Calculations with PBE+D3(BJ) in VASP serve to determine the biaxial strain in the (0001) plane at which WMoSe4 (P-6m2) reaches a density of 8.13 g/cm³, within 0.01 g/cm³. Calculations can be carried out only at the following settings: -0.75, 0, +0.75 and +1.5 %.

At +0.75 %, the first run gives 8.23 g/cm³. So far the result is too high, and stretching a crystal usually lowers its density. This points to +1.5 % as the next setting, which yields 8.13 g/cm³. This meets the target of 8.13 g/cm³ within the tolerance, and no further runs are needed after two runs.